**Screening of films with (0001) faces for a target surface energy**

Calculations with EAM in LAMMPS 22 Jul 2025 are performed on one candidate at a time to find which of 11 films with (0001) faces has a surface energy of 0.4 J/m², within 0.1 J/m². Earlier calculations provide the mean nearest-neighbour distance for each candidate, as summarized below.

| candidate | crystal structure | film | mean nearest-neighbour distance (Å) |
|---|---|---|---|
| Ti(0001) | hcp | 18.6 Å | 2.919 |
| WMo3(0001) | R-3m | 4.6 Å | 2.613 |
| Ag2Au(0001) | CdI2 type | 21.7 Å | 2.859 |
| Al(0001) | P6_3/mmc | 16.6 Å | 2.831 |
| Ag3Au2(0001) | R-3m | 11.8 Å | 2.851 |
| Re(0001) | P6_3/mmc | 15.7 Å | 2.729 |
| TiTa2(0001) | P-3m1 | 11.3 Å | 2.750 |
| Pb(0001) | hcp | 14.6 Å | 3.448 |
| Cu(0001) | hcp | 16.6 Å | 2.538 |
| TiW4(0001) | R-3m | 4.6 Å | 2.646 |
| ReW4(0001) | R-3m | 9.1 Å | 2.664 |

Earlier results for films with (0001) faces show that those with a larger mean nearest-neighbour distance mostly have a lower surface energy. This trend was used to guide the choice of candidates. A value of 2.9 J/m² is found for the first candidate, WMo3(0001). This result is too high, so a crystal with a larger mean nearest-neighbour distance is taken next: Pb(0001), with a mean nearest-neighbour distance of 3.448 Å. It gives 0.3 J/m². This crystal meets the target within the tolerance and is thus the one being looked for.